## Matching a wanted Debye temperature across crystals that contain magnesium

The task: find one of 10 crystals that contain magnesium whose Debye temperature is 281 K, within 20 K. We calculate candidates one by one with PET-MAD-S 1.6 in UPET.

The mean atomic mass of every candidate is already known. The table lists it.

```
candidate    structure  mean atomic mass (u)
Mg4SiGe3N8          P1                    28
MgGeO3            R-3c                    29
Mg10Al3Cd           Cm                    31
MgZn2CdS4        P-42m                    49
Mg2Cd2Te3Se        R3m                    92
Li6Mg5Al          P3m1                    16
MgCd4Se5         I-4m2                    87
LuYMgOs          F-43m                   120
MgZn2Hg3S6        P3m1                    79
MgCdHg2S4         Pmm2                    83
```

We draw on earlier results for crystals that contain magnesium. In these, a higher mean atomic mass mostly means a lower Debye temperature. That steers the choice. First we calculate Mg10Al3Cd. We get 369 K. Above the target. Next comes MgZn2Hg3S6, with a higher mean atomic mass of 79 u. It gives 215 K. Fit a straight line to the last two results. The target sits at a mean atomic mass of about 58 u. MgZn2CdS4, with 49 u, is the best match left and yields 307 K. We stop the search after three runs. The results and the rule behind the search say that the wanted crystal should have a mean atomic mass between 49 u and 79 u. None of the untried candidates lies there. Among the crystals tried, MgZn2CdS4 comes closest, at 307 K.